The aim of this series is to determine at which biaxial strain in the (0001) plane the band gap of Cd4TeS3 (P3m1) reaches 0.937 eV, within 0.020 eV. Calculations with PBEsol0 in PySCF 2.15.1 are used to answer this. The structures used here were relaxed beforehand with PBEsol. Only the settings -3.6, -2.4, -1.2 and 0 % are open to calculation in the present work.

The initial run was made at 0 % and produced 1.063 eV.
The first run used the setting at one end of the range, and its value came out too high. That leaves only the settings on one side, so -2.4 % is tried next. It gives 0.886 eV.
A straight line through the last two runs reaches the target at about -1.7 %. The nearest available setting is -1.2 %, which gave 0.985 eV.
No setting was found. The settings -2.4 % and -1.2 % are neighbours, and their results enclose the target of 0.937 eV, but each lies outside the tolerance. The result of -1.2 %, 0.985 eV, is the closer one. By linear interpolation, the target corresponds to approximately -1.8 %.